# Searching over the thickness of a film with (11-20) faces for a target band gap in MgZn2CdS4 (P3m1)

In this example we ask at which thickness of a film with (11-20) faces the band gap of MgZn2CdS4 (P3m1) reaches 2.60 eV, within 0.03 eV. We answer the question with calculations using PBE+D3(BJ) in GPAW. It should be mentioned that the crystal structures were taken from an earlier relaxation with PBEsol. The calculations can be carried out only at the following settings: 3.9, 5.9, 7.8 and 9.8 Å.

Our starting point is 7.8 Å, which gives 2.51 eV. Because the value is too low and one run gives no sense of direction, we make a second run, at 5.9 Å. This gives 2.59 eV. Since this value is close enough to the target of 2.60 eV, the search is complete. It took two runs.